We look for the biaxial strain in the (0001) plane at which Bi2Te3 (R-3m) has a band gap of 0.31 eV, within 0.01 eV, using PBE+D3(BJ) calculations in GPAW. Calculations are available only at the following settings: -1.6, -0.8, 0 and +0.8 %.

The search begins at 0 %, with a result of 0.22 eV. The value is below the target, but the direction is not yet known, so we try -0.8 %. This gives 0.27 eV. From the last two runs, a linear estimate gives about -1.44 %. The closest available setting, -1.6 %, yields 0.31 eV. That falls within the tolerance, which ends the search. It took three runs in total.